The question here is at which pressure the density of SrTiAl2O6 (R32) reaches 4.80 g/cm³, within 0.01 g/cm³. We answer it with PBEsol calculations in VASP. Only the settings 0, 1.5, 3 and 6 GPa can be computed, and the search is restricted to these values.

Our starting point is 0 GPa, which gives 4.72 g/cm³. The result so far is too low, and pressure raises the density. On that basis the search continues with 1.5 GPa, which returns 4.76 g/cm³. Following a straight line through the last two runs leads to roughly 3.0 GPa. The closest available setting, 3 GPa, yields 4.80 g/cm³. This meets the target of 4.80 g/cm³ within the tolerance, so no further runs are needed.